Screening crystals of space group R-3m for a given value of maximum zone-centre phonon frequency without LO shift

Which of 8 crystals of space group R-3m has a maximum zone-centre phonon frequency without LO shift of 339 cm⁻¹, within 10 cm⁻¹? The maximum zone-centre phonon frequency without LO shift is calculated with PET-OMat-S in UPET 0.3.1, one candidate at a time.

Earlier calculations give the following volume per atom for each of the candidates.

\begin{tabular}{lr}
\hline
candidate & volume per atom (Å³) \\
\hline
Cd4SnSe5 & 24.55 \\
GdInN2 & 14.26 \\
Al8Ge5B & 20.78 \\
Nb2Mo3 & 16.70 \\
Ca3Gd2Mg3 & 32.30 \\
MnFe2Ni12Pd & 11.34 \\
Fe2Ni3O5 & 9.88 \\
Ti3NbN4 & 9.96 \\
\hline
\end{tabular}

Since earlier results for crystals of space group R-3m show that those with a larger volume per atom mostly have a lower maximum zone-centre phonon frequency without LO shift, the volume per atom of each candidate offered a guide to where its maximum zone-centre phonon frequency without LO shift would lie. Starting with Ca3Gd2Mg3, the calculation gives 226 cm⁻¹. The result lies below the target. The next candidate therefore has a smaller volume per atom: Cd4SnSe5, at 24.55 Å³, which gives 157 cm⁻¹. With Cd4SnSe5, the result moved in the wrong direction, so the volume per atom does not fully determine the outcome. The search continues from here. With the value too low, a candidate with a smaller volume per atom follows. GdInN2, whose volume per atom is 14.26 Å³, gives 501 cm⁻¹. According to a straight line through the last two results, a volume per atom of about 19.11 Å³ should meet the target. The closest of the remaining crystals is Al8Ge5B, with 20.78 Å³, which gives 345 cm⁻¹. With this, the search has found the crystal it was looking for after four runs.